Selecting among crystals that contain cadmium by volume per atom

A volume per atom of 31.555 Å³, to within 0.700 Å³, is sought among 11 crystals that contain cadmium. Each candidate in turn is calculated with r2SCAN in VASP 6.6.1.

Each candidate is listed below together with its mean atomic mass, which is already known.

| candidate | structure | mean atomic mass (u) |
|---|---|---|
| Cd2TeSe | Ima2 | 108 |
| Cs2Cd2Br3Cl3 | R-3m | 84 |
| KCdCClO3 | P-6m2 | 35 |
| RbCdCO3F | P-6m2 | 40 |
| BaCdSb2 | I4/mmm | 123 |
| Cd7Te3Se3S | Cm | 103 |
| HgCdSe2 | Pmn2_1 | 118 |
| ZnCd5Se4S2 | R3 | 84 |
| ZnCd2HgS4 | P3m1 | 77 |
| Cd8Se5S3 | R3m | 87 |
| ZnCdW4O10 | Amm2 | 67 |

Earlier results for crystals that contain cadmium show that those with a higher mean atomic mass mostly have a larger volume per atom. This trend, which holds for crystals that contain cadmium, guides the choice of candidates. First, RbCdCO3F is calculated, giving a volume per atom of 14.679 Å³. That falls short, so the next candidate is Cd2TeSe, with a higher mean atomic mass of 108 u. The calculation gives 31.997 Å³. This crystal matches the target within the tolerance and is the one sought.